Our task is to locate the strain along [111] under uniaxial stress that brings the minimum direct gap of Sr2ZrTiO6 (Fm-3m) to 2.439 eV, within 0.006 eV, by means of PBE calculations in GPAW 26.7.0. The crystal structures used here had previously been relaxed with PBEsol. Only the settings 0, +1, +2 and +3 % may be used for runs. Intermediate values are not accessible.

The first run, at +3 %, gives 2.405 eV. The first run was placed at one end of the range of settings, and its result came out too low. Only settings on one side are left to try, so the search moves to +1 %, which gives 2.480 eV. Drawing a straight line through the two most recent points, we expect the target at roughly +2.1 %. The closest setting we can use is +2 %. It gives 2.442 eV. This value is close enough to 2.439 eV, and the search is complete after three runs.